Density of GaN (wurtzite) as a function of strain along [1-100] under uniaxial stress

At which strain along [1-100] under uniaxial stress does the density of GaN (wurtzite) reach 6.19 g/cm³, within 0.01 g/cm³? We answer this with calculations using PET-MAD-S 1.6 in UPET. The available settings are -2.4, -1.2, 0, +1.2 and +2.4 %. Values between them cannot be run.

Run 1 is at 0 % and gives 6.11 g/cm³. At this point the result is too low. It is known that stretching a crystal usually lowers its density. Applying this, the next setting is -1.2 %, and the run gives 6.15 g/cm³. A straight line through the last two runs reaches the target at about -2.4 %. The nearest available setting is -2.4 %, and it gives 6.19 g/cm³. This is within the tolerance, so the search ends.